For La2AlRuO6 (P4/mmm), we vary the pressure until the mean nearest-neighbour distance matches 2.03 Å within 0.01 Å. All runs use MACE-MPA-0 in MACE 0.3.16. The available settings are limited to 0, 4, 8 and 16 GPa.

A first run at 0 GPa gives a value of 2.07 Å. The current value is too high. Since pressure usually brings the atoms closer together, the next run uses 4 GPa and gives 2.06 Å.

The last two runs define a straight line that meets the target at about 16.0 GPa. We therefore calculate at 16 GPa, the nearest option, which gives 2.03 Å. This lies within the tolerance of the target, and the search ends here.